MgO (rock salt): vary biaxial strain in the (111) plane until the minimum direct gap is 4.09 eV (tolerance 0.04 eV). Calculated with PBE using Elk 10.4.9. Input structures: relaxed with PBEsol. Runs are available only at -1.5, 0, +1.5 and +3 %.

First run at 0 % gives 4.76 eV.

High by more than the tolerance. Second point at +1.5 %: 4.42 eV.

From a linear fit to the last two runs, target near +3.0 %. Closest setting +3 % gives 4.09 eV.

+3 % gives 4.09 eV, which meets the target of 4.09 eV. Three runs in total.

Table of runs, in the sequence in which they were carried out:

\begin{tabular}{lr}
\hline
strain (\%) & minimum direct gap (eV) \\
\hline
0 & 4.76 \\
1.5 & 4.42 \\
3 & 4.09 \\
\hline
\end{tabular}